Target mean nearest-neighbour distance for Ta6Co7 (R-3m): a scan over shear strain between [11-20] and [1-100]

We seek the shear strain between [11-20] and [1-100] for which the mean nearest-neighbour distance of Ta6Co7 (R-3m) equals 2.501 Å within 0.002 Å. The calculations are done with MACE-MPA-0 using MACE 0.3.16. Runs were possible only at the settings 0, +2.25, +4.5 and +6.75 %.

We begin at +2.25 %. The result is 2.526 Å. The value exceeds the target. A second run at +4.5 % is needed to find the direction. It yields 2.513 Å.

A linear estimate from the last two points puts the target near +6.6 %. We run at +6.75 %, the closest setting available. The result is 2.501 Å. The tolerance is met, and the search stops after three runs.